Among 11 crystals that contain silicon, one with a mean nearest-neighbour distance of 1.903 Å, within 0.030 Å, was to be found. Candidates were calculated one at a time with PBE in Quantum ESPRESSO. Known values of the mean atomic mass for all candidates are listed below.

```
candidate           mean atomic mass (u)
PdIrSi2 (Pmc2_1)                   88.70
Ta2Si (CdI2 type)                 129.99
Zr2HfTiSi4 (Pm)                    65.14
VSi5C6 (P3m1)                      21.95
Y10Si3Ge3 (P-62m)                  74.45
Hf2Co3Si3Ge (Amm2)                 76.74
Mg2SiSn2O8 (C2/m)                  34.01
VSi (Cmmm)                         39.51
Co3NiSi8 (R-3m)                    38.35
ZrHfCo4Si4 (C2/m)                  61.78
CoPtRu2Si8 (R-3m)                  56.74
```

Among crystals that contain silicon, earlier results indicate that the mean nearest-neighbour distance is mostly larger where the mean atomic mass is higher. This served as a guide in the search. First, Co3NiSi8 was calculated, with a result of 2.302 Å. To bring the result down, VSi5C6 was taken next, as its mean atomic mass of 21.95 u is lower. It gave 1.898 Å. This agrees with the target of 1.903 Å within the tolerance, and the search was concluded with this crystal. In total, two runs were made.